# Matching a set ionisation energy within a group of films with (11-20) faces

Among 9 films with (11-20) faces, one with an ionisation energy of 7.054 eV (tolerance 0.090 eV) is sought. Each candidate is calculated in turn with r2SCAN+D3(BJ) in the unnamed plane-wave code.

Each candidate's band gap, taken from earlier calculations, is listed below.

| candidate | crystal structure | film | band gap (eV) |
|---|---|---|---|
| ScInCu2O4(11-20) | P-3m1 | 6.5 Å | 0.839 |
| ScInCdO4(11-20) | R3m | 8.5 Å | 2.021 |
| KClO3(11-20) | R3m | 11.4 Å | 5.731 |
| MgTiO3(11-20) | R3c | 5.1 Å | 3.766 |
| Al2InAsN2(11-20) | P3m1 | 3.5 Å | 2.138 |
| Zn2BeTeSe2(11-20) | P3m1 | 6.0 Å | 2.200 |
| MgMoN2(11-20) | P6_3/mmc | 7.2 Å | 0.231 |
| ZnCdSeS(11-20) | R3m | 12.0 Å | 1.919 |
| InGaZnO4(11-20) | R3m | 8.2 Å | 1.911 |

Guide: for films with (11-20) faces, earlier results show a higher ionisation energy mostly where the band gap is larger. The first run, for ScInCdO4(11-20), gives 5.645 eV. Below the target, so a larger band gap is needed: MgTiO3(11-20), at 3.766 eV, gives 6.993 eV. This matches 7.054 eV within the tolerance, so this crystal is the one looked for.